Finding the thickness of a film with (0001) faces that gives ZnSnO3 (R-3) the wanted minimum direct gap

Let's find which thickness of a film with (0001) faces brings the minimum direct gap of ZnSnO3 (R-3) to 1.87 eV, within 0.04 eV. The calculations use PBE+D3 in SIESTA. Before these calculations, the crystal structures had already been relaxed with PBEsol. Runs exist for 4.7, 9.4, 14 and 18.7 Å. Those are the only settings we can pick from.

So first we try 9.4 Å. That gives 2.26 eV.

We're above the target, and from one run we can't see which way to go. The next run, at 14 Å, gives 1.99 eV.

That step went the right way, but not far enough, so we go further, to 18.7 Å. It gives 1.88 eV.

That meets the target of 1.87 eV within the tolerance. The search took three runs in total.